The question is at which share of As replaced by Bi the transverse speed of sound of InAs (zinc blende) reaches 1.506 km/s, within 0.030 km/s. This can be answered with calculations using PBEsol in the unnamed code. Only the following settings can be run: 0, 25, 50, 75 and 100 %.

A first run at 0 % comes out at 2.175 km/s.

At an end of the range, the first value was too high. There is nothing further out to try, so the search steps inward to 25 %, where the value is 1.903 km/s.

A linear estimate based on the last two runs suggests 61 %. The closest setting is 50 %, and the calculation there gives 1.665 km/s.

The linear estimate from the last two runs is about 67 %. The nearest setting I can use is 75 %, and it gives 1.497 km/s.

This result is close enough to 1.506 km/s, and the search ends after four runs.

To keep track, this table collects each run mentioned above in chronological order.

```
share replaced (%)  transverse speed of sound (km/s)
0                                              2.175
25                                             1.903
50                                             1.665
75                                             1.497
```